The aim is to find the biaxial strain in the (0001) plane at which Co3Ni4Cu3 (P3m1) has a mean nearest-neighbour distance of 2.4133 Å, within 0.0020 Å. Method: PBEsol in the unnamed plane-wave code. Runs are possible only at the following settings: -3, -2, -1 and 0 %.

The first run, at 0 %, gives 2.4390 Å. So far the result is too high. Because stretching a crystal usually moves its atoms apart, the search moves to −2 %, which gives 2.4138 Å. This meets the target of 2.4133 Å within the tolerance, and the search ends after two runs.